Take 13 films with (100) faces. We look for an ionisation energy of 3.83 eV, with a tolerance of 0.10 eV. We calculate one crystal after another with PBEsol in VASP.

The table below lists the band gap for each candidate. These values come from earlier calculations.

<table>
<tr><th>candidate</th><th>crystal structure</th><th>film</th><th>band gap (eV)</th></tr>
<tr><td>TaNO(100)</td><td>P2_1/c</td><td>4.9 Å</td><td>1.1</td></tr>
<tr><td>LaClO(100)</td><td>P4/nmm</td><td>4.1 Å</td><td>4.7</td></tr>
<tr><td>Si3GeSn2(100)</td><td>Imm2</td><td>4.1 Å, H-capped</td><td>1.4</td></tr>
<tr><td>Sc2TeSe2(100)</td><td>I-4m2</td><td>4.1 Å</td><td>1.3</td></tr>
<tr><td>In3As2P(100)</td><td>I-4m2</td><td>4.3 Å</td><td>1.5</td></tr>
<tr><td>BaSrTiSnO6(100)</td><td>I-4</td><td>11.3 Å</td><td>2.5</td></tr>
<tr><td>Sc5InN6(100)</td><td>C2/m</td><td>6.8 Å</td><td>0.7</td></tr>
<tr><td>GaIn2Sb3(100)</td><td>I-4m2</td><td>4.5 Å</td><td>0.7</td></tr>
<tr><td>TiO2(100)</td><td>Pbcn</td><td>9.1 Å</td><td>2.4</td></tr>
<tr><td>KCuS2(100)</td><td>Cmcm</td><td>5.4 Å</td><td>0.9</td></tr>
<tr><td>Sc2InN3(100)</td><td>C2/m</td><td>20.4 Å</td><td>0.7</td></tr>
<tr><td>Cd2HgF6(100)</td><td>Immm</td><td>3.8 Å</td><td>2.5</td></tr>
<tr><td>BiVO4(100)</td><td>P4/nbm</td><td>11.2 Å</td><td>1.7</td></tr>
</table>

We can lean on earlier results for films with (100) faces. In those, the ionisation energy is mostly higher where the band gap is larger. So we pick candidates with that in mind.

We start with TiO2(100). The result is 7.79 eV. That is too high. So we want a crystal whose band gap is smaller. We take Sc5InN6(100), with a band gap of 0.7 eV. It gives 3.78 eV. This meets 3.83 eV within the tolerance. So the search has found its crystal.